## Choice of pressure for a target lattice parameter c of Ti2CS (P6_3/mmc)

Target: a lattice parameter c of 11.161 Å for Ti2CS (P6_3/mmc), within 0.007 Å. The pressure is varied, and each run is calculated with revTPSS in VASP 6.6.1. Results can be obtained for 0, 2, 4 and 8 GPa, but not for intermediate or other settings.

The run at 8 GPa comes first and gives 11.096 Å.

The value so far is too low. Since pressure usually shortens the lattice parameters, the next setting is 2 GPa, which gives 11.192 Å.

A straight line through the last two runs reaches the target at about 3.9 GPa. The nearest available setting, 4 GPa, gives 11.158 Å.

The result is within tolerance, which ends the search after three runs.